Goal: which of 13 crystals of two elements has a density of 13.64 g/cm³, within 0.40 g/cm³? Density calculated one candidate at a time, with PET-OMat-S in UPET. Known mean atomic mass for each candidate:

| candidate | mean atomic mass (u) |
|---|---|
| Co7Pd3 (P3m1) | 73 |
| NiIr (Pmmn) | 125 |
| AlAs (P4_2/mnm) | 51 |
| Si5Sn (I-4m2) | 43 |
| SnTe (rock salt) | 123 |
| Cu3Ru (Fm-3m) | 73 |
| PtS (rock salt) | 114 |
| Ag2S (Pn-3m) | 83 |
| TaAg3 (Cu3Au type) | 126 |
| AuPd3 (Cu3Au type) | 129 |
| Cu7Pd (Fm-3m) | 69 |
| Cu2Pt (Immm) | 107 |
| InBi (Immm) | 162 |

Earlier results on crystals of two elements: mean atomic mass and density mostly rise together. A higher mean atomic mass usually means a higher density. This guides which candidate to try.

Run 1 is TaAg3. Its density comes out at 11.52 g/cm³.

This is below the target, so a crystal with a higher mean atomic mass is next: AuPd3, with 129 u. It gives 13.46 g/cm³.

This crystal is the one we wanted. Search done after two runs.